The search covers 11 films that contain oxygen, with an electron affinity of 3.21 eV, within 0.09 eV, as the aim. One candidate at a time is calculated with HSE06@PBE in GPAW 26.7.0. Structural relaxation had been carried out separately, with PBE. Earlier calculations supply the band gap of the candidates, which the table below collects.

| candidate | crystal structure | film | band gap (eV) |
|---|---|---|---|
| MgTa2O6(001) | P4_2/mnm | 13.9 Å | 4.734 |
| ZnO(10-10) | – | 11 Å, Zn at the surface | 2.506 |
| NbInO4(001) | P2/c | 5.2 Å | 4.408 |
| ZrSO(001) | P2_13 | 5.7 Å | 3.522 |
| Si2N2O(110) | Cmc2_1 | 18.9 Å | 5.210 |
| HfSiO4(110) | F-43m | 11.7 Å | 2.571 |
| AgIO4(110) | I-42m | 7.4 Å | 2.163 |
| Ta2O5(110) | Cmmm | 7.4 Å | 4.629 |
| SiO2(001) | rutile | 5.4 Å | 6.073 |
| Bi2SO2(101) | I4/mmm | 11.1 Å | 2.523 |
| ZrSiO4(100) | I-4m2 | 7.5 Å | 4.849 |

The choice is guided by earlier results for films that contain oxygen, in which the electron affinity is mostly smaller where the band gap is larger.

For HfSiO4(110), the first candidate, the electron affinity comes out as 4.25 eV. Too high. Moving to a larger band gap, the next candidate is NbInO4(001) (4.408 eV), which gives 3.80 eV. Since the result is too high, ZrSiO4(100) is taken next, with its larger band gap of 4.849 eV. It gives 2.25 eV. A straight line through the two latest results suggests a band gap near 4.576 eV. The remaining crystal closest to it is Ta2O5(110) (4.629 eV), with a result of 3.29 eV. This crystal matches the target, and the search ends here.